At which share of K replaced by Cs does the Young's modulus of KCl (rock salt) reach 26 GPa, within 1 GPa? Calculations with PBEsol in Quantum ESPRESSO 7.5 are used to find out. No setting other than 0, 25, 75 and 100 % is available for a run.

At 75 %, the starting point, the result is 18 GPa. The result lies below the target. To learn which way to move, a second run is made at 25 %. It gives 22 GPa. The target has not yet been reached in this direction, so 0 %, further along, is tried next and gives 26 GPa. The search ends here, after three runs. The result is within the tolerance.